**Searching crystals of space group Fmm2 for a set density**

Among 13 crystals of space group Fmm2, the aim was a density of 4.5 g/cm³ to within 0.4 g/cm³. Each candidate was calculated in turn with SevenNet-l3i5 in SevenNet 0.13.0.

The table gives the mean atomic mass of each candidate, known in advance.

```
candidate	mean atomic mass (u)
CdCu2SnTe2S2	84.69
Ag3W4	151.28
Li2ZnGeSe2S2	46.74
Fe2SnPb3	142.00
GaIn3Sb2P2	89.96
VWMoSi6	55.47
Al3Cu2Rh	51.82
Au12Pb3Sb	194.19
Au12Sn3Sb	177.60
TiSi3O8	21.68
Li2In2Sn2Sb3As	92.11
AlIn3As2P2	72.90
SiGe4Sn3	84.34
```

We relied on a trend seen earlier for crystals of space group Fmm2, where those with a higher mean atomic mass mostly also had a higher density. For the first candidate, Li2In2Sn2Sb3As, the density came out as 5.0 g/cm³. Since the result was too high, we chose CdCu2SnTe2S2, with a lower mean atomic mass of 84.69 u. It gave 5.4 g/cm³. The result for CdCu2SnTe2S2 moved away from the target, against the rule of thumb, so the mean atomic mass was not all that counted. The search went on. To bring the value down, we picked AlIn3As2P2, with a lower mean atomic mass of 72.90 u, and obtained 4.6 g/cm³. This crystal was the one sought, which ended the search.